Candidates from a set of 12 crystals of space group P3m1 that contain nitrogen are calculated one at a time with rev-vdW-DF2 in VASP 6.6.1, until one shows a lattice parameter a of 3.08 Å within 0.04 Å. The table below lists the mean atomic mass of each candidate, which is known beforehand.

<table>
<tr><th>candidate</th><th>mean atomic mass (u)</th></tr>
<tr><td>CuBiNF</td><td>76.38</td></tr>
<tr><td>AuBiNF</td><td>109.74</td></tr>
<tr><td>AlGa3B2N6</td><td>28.48</td></tr>
<tr><td>Sb4NCl</td><td>89.42</td></tr>
<tr><td>In4B2P3N3</td><td>51.32</td></tr>
<tr><td>ScGaB2N4</td><td>24.04</td></tr>
<tr><td>AgBiNF</td><td>87.46</td></tr>
<tr><td>AlB5PN5</td><td>15.17</td></tr>
<tr><td>Sb4BrN</td><td>96.83</td></tr>
<tr><td>Al2B2AsN3</td><td>24.07</td></tr>
<tr><td>Ga2InBN4</td><td>40.14</td></tr>
<tr><td>AlGa2SbN2</td><td>52.70</td></tr>
</table>

For crystals of space group P3m1 that contain nitrogen, earlier results link a higher mean atomic mass to a larger lattice parameter a in most cases, which directs the search.

The first candidate, AlGa3B2N6, gives 2.94 Å. This is too low, so we turn to a crystal with a higher mean atomic mass: Ga2InBN4, with 40.14 u, gives 3.10 Å. The result identifies this crystal as the one sought.